### Search for a specified volume per atom among crystals that contain vanadium

This memo describes a search among 13 crystals that contain vanadium for one with a volume per atom of 12.30 Å³, within 0.50 Å³. Candidates are calculated one by one with LDA in CP2K.

Each candidate is listed below together with its known mean atomic mass.

```
candidate  structure  mean atomic mass (u)
NaVAgF6        F-43m                 32.87
VMoSe2S2       P-6m2                 61.49
ZrVSe4            Pc                 76.34
Y2VPO8         I-4m2                 32.31
VAlGe2           R3m                 55.80
VAs        NiAs type                 62.93
TiVB2         P4/mmm                 30.11
VCrMo2N4       P-6m2                 43.86
V2ZnCdO7          C2                 35.61
VCdO3           Cmmm                 42.27
VAsSe4         P-6m2                 73.62
V2AlC       P6_3/mmc                 35.22
VN         rock salt                 32.47
```

Previous results for crystals that contain vanadium suggest that a higher mean atomic mass is mostly accompanied by a larger volume per atom. The next candidate is chosen on this basis.

The initial candidate is VAsSe4, which gives 20.47 Å³.

Since the result exceeds the target, the next candidate should have a lower mean atomic mass. This is VCdO3 (42.27 u), which gives 15.66 Å³.

With the result too high, a candidate with a lower mean atomic mass is selected, namely Y2VPO8 at 32.31 u. It yields 12.15 Å³.

The search is therefore complete, with this crystal as the result after three runs.